The aim is to find the thickness of a film with (110) faces at which the density of states near the Fermi level of AlPd (CsCl type) reaches 0.39 states/eV per atom, to within 0.01 states/eV per atom. Calculations with PBE in Quantum ESPRESSO are used for this. The crystal structures had been relaxed beforehand with PBEsol. No settings other than 4.3, 6.5, 8.6 and 10.8 Å are available for calculation.

Starting at 4.3 Å gives 0.43 states/eV per atom. The first run used a setting at one end of the available range, and its value was too high. Only settings on one side therefore remain, and the next is 6.5 Å, which gives 0.42 states/eV per atom. That moved towards the target but fell short. Going further, to 8.6 Å, gives 0.39 states/eV per atom. That meets the target of 0.39 states/eV per atom within the tolerance, and the search stops after three runs.